Using PET-OMAD-S in UPET, we looked for the strain along [010] under uniaxial stress at which the volume per atom of Ga5As3P2 (Imm2) equals 21.82 Å³ to within 0.02 Å³. Runs are only possible at the following settings: -2, -1, 0, +1 and +2 %.

The search begins at -2 %, where the value is 21.38 Å³. Our current value is too low. Physics points the way here: stretching a crystal usually gives it more volume. Following that, we moved to 0 % and obtained 21.61 Å³. A linear estimate based on the last two runs suggests about +1.8 %, so the next run is at +2 %, which comes out at 21.82 Å³. The result is within the tolerance, which completes the search after three runs.